The question is which of 12 crystals of space group P-6m2 has an elastic constant C13 of 73 GPa, to within 6 GPa. Candidates are calculated one after the other with PET-OMAD-S in UPET.

The table below lists the mean nearest-neighbour distance for each candidate. These values come from earlier calculations.

```
candidate  mean nearest-neighbour distance (Å)
Zr4AlGe                                 2.8152
TaNb5As6                                2.6101
Cu2BiSb                                 2.6108
K2Be2BiAs                               2.7250
InCuAu2                                 2.7253
CsSr2AsI2                               3.3357
Ag6RhIr                                 2.7973
Mo2BAs                                  2.3392
Ru6WMo                                  2.6716
Cs2GeCS                                 2.6701
ZrHfTiN3                                2.1958
HfNbN2                                  2.2109
```

Among crystals of space group P-6m2, a larger mean nearest-neighbour distance mostly goes with a smaller value of the elastic constant C13, according to earlier results. The search uses this relation. Zr4AlGe is calculated first. The result is 47 GPa. The value falls short of the target, so the search moves to a smaller mean nearest-neighbour distance. The next candidate, Ru6WMo, has 2.6716 Å. It yields 185 GPa. A linear estimate based on the two most recent results suggests a mean nearest-neighbour distance of about 2.7881 Å. The nearest remaining crystal is Ag6RhIr, whose mean nearest-neighbour distance is 2.7973 Å. It gives 97 GPa. The search ends without a match. The results so far and the rule that guided the search put the mean nearest-neighbour distance of the wanted crystal between 2.7973 Å and 2.8152 Å. None of the untried candidates falls in that range. The closest result was that of Ag6RhIr, at 97 GPa.